Searching crystals of space group P-6m2 that contain lead for a target density of states near the Fermi level

We look for a density of states near the Fermi level of 1.40 states/eV per atom, within 0.04 states/eV per atom, among 11 crystals of space group P-6m2 that contain lead. Each candidate is calculated in turn with PBE in FLEUR MaX-R8.1. Before these calculations, the structures had been relaxed with PBEsol.

Each candidate's mean atomic mass is known beforehand:

```json
[
  {"candidate": "HgOs4Pb", "mean atomic mass (u)": 195},
  {"candidate": "Sc4HgPb", "mean atomic mass (u)": 98},
  {"candidate": "Sc4ZnPb", "mean atomic mass (u)": 75},
  {"candidate": "HgRu4Pb", "mean atomic mass (u)": 135},
  {"candidate": "V6GePb", "mean atomic mass (u)": 73},
  {"candidate": "Mn3Fe3Pb2", "mean atomic mass (u)": 93},
  {"candidate": "Zr3Hf2Pb", "mean atomic mass (u)": 140},
  {"candidate": "BaPtPb", "mean atomic mass (u)": 180},
  {"candidate": "TaPbSe2", "mean atomic mass (u)": 137},
  {"candidate": "Y2Cd3Pb3", "mean atomic mass (u)": 142},
  {"candidate": "Pd4GePb", "mean atomic mass (u)": 118}
]
```

Among crystals of space group P-6m2 that contain lead, a higher mean atomic mass has mostly gone with a lower density of states near the Fermi level in earlier results. The search uses this to pick candidates. For HgOs4Pb, the first candidate, the result is 1.17 states/eV per atom. The value falls short, so the next choice is BaPtPb, with a lower mean atomic mass of 180 u. It comes out at 0.64 states/eV per atom. BaPtPb does not follow the rule of thumb: its result is further from the target. Other factors besides mean atomic mass play a part, so we go on. Since the value lies below the target, we take Sc4HgPb, whose mean atomic mass is lower at 98 u. Its result is 1.40 states/eV per atom. So this crystal meets the target 1.40 states/eV per atom, and no further candidates need to be checked.